There are 8 films that contain antimony to choose from. We want one with an electron affinity of 4.18 eV, give or take 0.03 eV. We calculate one candidate at a time with LDA in VASP.

Earlier calculations give the band gap for each candidate. They are listed in the table below.

<table>
<tr><th>candidate</th><th>crystal structure</th><th>film</th><th>band gap (eV)</th></tr>
<tr><td>Ga4SbAsP2(11-20)</td><td>–</td><td>8 Å, As at the surface</td><td>0.86</td></tr>
<tr><td>AlIn2SbAs2(010)</td><td>Imm2</td><td>4.3 Å</td><td>0.95</td></tr>
<tr><td>Al4InSbAs4(010)</td><td>Imm2</td><td>8.2 Å</td><td>0.78</td></tr>
<tr><td>AlIn2Sb2As(010)</td><td>Imm2</td><td>13.2 Å</td><td>0.47</td></tr>
<tr><td>Sb4Te3S3(010)</td><td>C2/m</td><td>8.1 Å</td><td>0.76</td></tr>
<tr><td>Li3Zn2SbO6(010)</td><td>C2/m</td><td>13.4 Å</td><td>2.50</td></tr>
<tr><td>GaSb(11-20)</td><td>wurtzite</td><td>6.4 Å</td><td>0.39</td></tr>
<tr><td>IrSbS(110)</td><td>Pmn2_1</td><td>12.1 Å</td><td>0.30</td></tr>
</table>

Among films that contain antimony, a larger band gap mostly goes with a smaller electron affinity. This is known from earlier results. It guided my choice.

1. For IrSbS(110), the first candidate, we get 4.83 eV.
2. This is too high. So we pick a crystal with a larger band gap: Ga4SbAsP2(11-20), with 0.86 eV. It gives 4.34 eV.
3. A straight line through the last two results puts the target at a band gap of about 1.04 eV. Of the crystals left, AlIn2SbAs2(010) comes closest, at 0.95 eV. It gives 3.98 eV.

The search ends here without a match. From the results so far and the search rule, the wanted crystal should have a band gap between 0.86 eV and 0.95 eV. None of the untried candidates has a band gap in this range. The closest result was that of Ga4SbAsP2(11-20), with 4.34 eV.